We want the biaxial strain in the (11-20) plane that brings the band gap of CdS (wurtzite) to 0.97 eV, with a tolerance of 0.01 eV. To find it, we run calculations with PBEsol in Quantum ESPRESSO at several settings. Keep in mind that results can be obtained for 0, +0.5, +1 and +1.5 % only, so those are the settings we can check.

As a starting point we take 0 %, which gives 1.05 eV. We began at one end of the range and got a value above the target. The search can only continue in one direction now. Trying +1 % gives 0.97 eV. That is within the tolerance of the target, so no further runs are needed.